Searching crystals that contain antimony for a target shear modulus

We look for a crystal with a shear modulus of 43.85 GPa, allowing 2.00 GPa, among 12 crystals that contain antimony. One candidate at a time is calculated with SevenNet-0 in SevenNet.

Previous calculations provide the mean nearest-neighbour distance of each candidate. They are listed in the table below.

```
candidate          mean nearest-neighbour distance (Å)
Al3Sb2As (P3m1)                                  2.575
In3SbO6 (R3)                                     2.178
AlIn2SbAs2 (Imm2)                                2.631
AlGaSbP (Pm)                                     2.468
B6Sb5As (P3m1)                                   2.227
Y4TaNb2SbO16 (C2)                                1.988
Al2In2SbAs3 (R3m)                                2.575
Sn2BiSbO7 (Imma)                                 2.145
Ca4BiSbO (Cmcm)                                  2.712
Hf2Sb2O7 (Fd-3m)                                 2.140
TiCrCo2Sb2 (R3m)                                 2.526
Li2CuHgSb2 (P3m1)                                2.743
```

Within crystals that contain antimony, the shear modulus has mostly been lower where the mean nearest-neighbour distance is larger, according to earlier results. This rule, limited to crystals that contain antimony, steers the choice of candidates. The first candidate is AlIn2SbAs2, with a shear modulus of 17.42 GPa. Because this is too low, we try B6Sb5As, which has a smaller mean nearest-neighbour distance (2.227 Å), and obtain 43.99 GPa. This is close enough to 43.85 GPa, so this crystal is the answer to the search.